The aim is to find the share of Te replaced by S that gives CdTe (zinc blende) a density of 5.355 g/cm³, to within 0.040 g/cm³. Runs with PET-OMat-S in UPET 0.3.1 settle the question. Runs are available only at the following settings: 0, 25, 50, 75 and 100 %.

A first run at 50 % yields 5.152 g/cm³. That is too low. One run does not show which way to go, so a second run follows at 25 %. It gives 5.340 g/cm³. That is within the tolerance of the target, so the search ends after two runs in total.